### Finding the pressure that gives YAlO3 (R32) a chosen lattice parameter c

At what pressure does the lattice parameter c of YAlO3 (R32) reach 13.54 Å, within 0.01 Å? We answer this with calculations using r2SCAN in the unnamed plane-wave code. Only the following settings are available for runs: 0, 2, 4, 6 and 8 GPa.

Starting at 0 GPa, we find 13.77 Å. The value so far is too high. Since pressure usually shortens the lattice parameters, the next setting should be 2 GPa. The run at 2 GPa gives 13.69 Å. A straight line through the last two runs reaches the target at about 5.8 GPa. The nearest available setting is 6 GPa, which gives 13.54 Å. Since this is within the tolerance, the search is finished after three runs.